Reaching a target maximum zone-centre phonon frequency without LO shift in Ga2TeSe (P-6m2) by adjusting the biaxial strain in the (0001) plane

Which biaxial strain in the (0001) plane gives Ga2TeSe (P-6m2) a maximum zone-centre phonon frequency without LO shift of 296.77 cm⁻¹, within 0.80 cm⁻¹? Calculations with PBE+D3(BJ), carried out in GPAW 26.7.0, settle this. Runs can be carried out at -2.4, -1.2, 0, +1.2 and +2.4 %, and at no other setting.

Starting at -1.2 %, the calculation returns 300.57 cm⁻¹.

This value is too high. One run does not show which way to move, so a second run is made at 0 %. It gives 296.87 cm⁻¹.

This result is within the tolerance. No further run is needed.